Finding the pressure that gives AsCl3 (R-3) the wanted lattice parameter c

For AsCl3 (R-3), we look for the pressure at which the lattice parameter c comes to 17.3891 Å, allowing 0.2000 Å either way. We use vdW-DF in SIESTA for each calculation. We can only run the calculations at the following settings: 0, 1.5, 3 and 6 GPa. Values in between are not available.

We start at 0 GPa and get 20.0427 Å. So far the value is too high. Here some physics helps: pressure usually shortens the lattice parameters. Following that, we try 1.5 GPa and get 18.8277 Å. If we draw a straight line through the last two results, it hits the target at about 3.3 GPa. We run the nearest available setting, 3 GPa, and get 18.0694 Å. The value moved towards the target but did not reach it, so we continue to 6 GPa and get 16.9921 Å. Neither 3 GPa nor 6 GPa gets within the tolerance, even though the target of 17.3891 Å lies between their results and no setting lies between them. We take 6 GPa as the closest, with 16.9921 Å. For a rough idea, a straight line between the two results meets the target at about 4.9 GPa.